Target for this series: a mean nearest-neighbour distance of 2.5193 Å for GaIn3P4 (R3m), within 0.0008 Å, by adjusting the strain along [0001] under uniaxial stress. Calculations are done with MACE-MPA-0 in MACE 0.3.16. Only the settings -1.5, 0, +1.5 and +3 % were available for the calculations.

The first run, at -1.5 %, gave 2.5079 Å. Given that stretching a crystal usually moves its atoms apart, a value that is too low indicates on which side the next setting should lie. Accordingly, +1.5 % was chosen and gave 2.5188 Å. The target is thus met within the tolerance, and the search concludes.